At which thickness of a hydrogen-capped film with (10-10) faces does the electron affinity of SiC (wurtzite) come to 2.187 eV, within 0.030 eV? The question is addressed by calculations with PBE, carried out in GPAW 26.7.0. Runs can be carried out at 5.4, 8, 10.7 and 13.4 Å, and at no other settings.

The first run, at 8 Å, gives 1.994 eV.

Too low a value after one run leaves the direction open, so 5.4 Å is tried next and gives 1.627 eV.

The last step went the wrong way, so the next run is made on the other side, at 10.7 Å. The result is 2.187 eV.

The result is close enough to the target value of 2.187 eV, so the search ends after three runs.